### Screening crystals of three elements by maximum zone-centre phonon frequency without LO shift

I looked for one of 15 crystals of three elements with a maximum zone-centre phonon frequency without LO shift of 828 cm⁻¹ within 30 cm⁻¹, calculating the candidates one by one with SevenNet-0 in SevenNet 0.13.0.

The table below lists each candidate together with its mean atomic mass, known beforehand.

```json
[
  {"candidate": "Al2SbAs", "structure": "P-4m2", "mean atomic mass (u)": 62.7},
  {"candidate": "NaAlPt3", "structure": "P6/mmm", "mean atomic mass (u)": 127.0},
  {"candidate": "In3As2P", "structure": "C222_1", "mean atomic mass (u)": 87.5},
  {"candidate": "SnSiO4", "structure": "I4_1md", "mean atomic mass (u)": 35.1},
  {"candidate": "K5NaTe3", "structure": "P-62m", "mean atomic mass (u)": 66.8},
  {"candidate": "InAu2Sb", "structure": "P-6m2", "mean atomic mass (u)": 157.6},
  {"candidate": "Mn5Ni4Pt", "structure": "P4/mmm", "mean atomic mass (u)": 70.5},
  {"candidate": "Si3CO8", "structure": "P3m1", "mean atomic mass (u)": 18.7},
  {"candidate": "InAlSb2", "structure": "P3m1", "mean atomic mass (u)": 96.3},
  {"candidate": "Al3AsP2", "structure": "P3m1", "mean atomic mass (u)": 36.3},
  {"candidate": "MnPtO2", "structure": "R-3m", "mean atomic mass (u)": 70.5},
  {"candidate": "YMn2O4", "structure": "C2/c", "mean atomic mass (u)": 37.5},
  {"candidate": "Co2IrSi6", "structure": "I4/mmm", "mean atomic mass (u)": 53.2},
  {"candidate": "Hg2AsF", "structure": "P3m1", "mean atomic mass (u)": 123.8},
  {"candidate": "GaInSb2", "structure": "C2/m", "mean atomic mass (u)": 107.0}
]
```

Within crystals of three elements, earlier results point to a lower maximum zone-centre phonon frequency without LO shift for those with a higher mean atomic mass in most cases, so I used that as a guide.

The first candidate was InAlSb2, with a maximum zone-centre phonon frequency without LO shift of 274 cm⁻¹. Being below the target, this pointed towards a lower mean atomic mass, so I took Si3CO8 next, with a mean atomic mass of 18.7 u, and got 1326 cm⁻¹. Drawing a straight line through the two latest results gives about 55.4 u for the mean atomic mass. Co2IrSi6, at 53.2 u, is the nearest of the remaining crystals, and its result was 378 cm⁻¹. A linear estimate based on the last two runs points to a mean atomic mass of about 36.8 u, so I took Al3AsP2, whose mean atomic mass of 36.3 u is the nearest remaining. It gave 406 cm⁻¹. Since the result is below the target, I picked SnSiO4, whose mean atomic mass is lower, at 35.1 u. It came out at 828 cm⁻¹. So this is the crystal in question, and the search ended after five runs.